## The strain along [001] under uniaxial stress at which SnH5CI3N2 (Amm2) reaches a given volume per atom

The task is to find the strain along [001] under uniaxial stress at which SnH5CI3N2 (Amm2) has a volume per atom of 21.497 Å³, within 0.020 Å³. The runs use r2SCAN in VASP 6.6.1. The calculations can be done at -2.4, -1.2, 0, +1.2 and +2.4 % and at no other setting.

The first run is at -2.4 %. It gives 21.392 Å³. Because stretching a crystal usually gives it more volume and the current value is too low, the next setting to try is 0 %. This yields 21.623 Å³. Draw a straight line through the last two results. It meets the target at roughly -1.3 %. Next run: -1.2 %, giving 21.510 Å³. The target was 21.497 Å³. This result is within the tolerance, so the search ends.